At which strain along [0001] under uniaxial stress does the volume per atom of Zr3Si5C8 (P3m1) reach 12.725 Å³, to within 0.010 Å³? Calculations with SevenNet-l3i5 in SevenNet are used to find out. Only the settings -1, 0, +1 and +2 % are available for calculation.

Starting at +1 %, we obtain 12.882 Å³. So far the result is too high. Given that stretching a crystal usually gives it more volume, the setting on the side indicated is 0 %, and it yields 12.799 Å³. From the last two runs, a linear estimate places the target near -0.9 %. The run at -1 %, the nearest available, yields 12.721 Å³. The value lies inside the tolerance, so the search finishes with three runs.